Biaxial strain in the (11-20) plane as a means of setting the in-plane stress of BaCd2P2 (P-3m1)

This study seeks the biaxial strain in the (11-20) plane that brings the in-plane stress of BaCd2P2 (P-3m1) to 1.54 GPa, within 0.40 GPa, by means of PBEsol calculations with GPAW 26.7.0. The available runs are restricted to settings of -3, -1.5, +1.5 and +3 %.

We begin at −3 %, which gives −4.00 GPa.

The value obtained so far is too low. Since more stretching needs more tensile stress, the next run used +1.5 %, which gave 1.73 GPa. The result agrees with the target of 1.54 GPa within the tolerance, which concludes the search.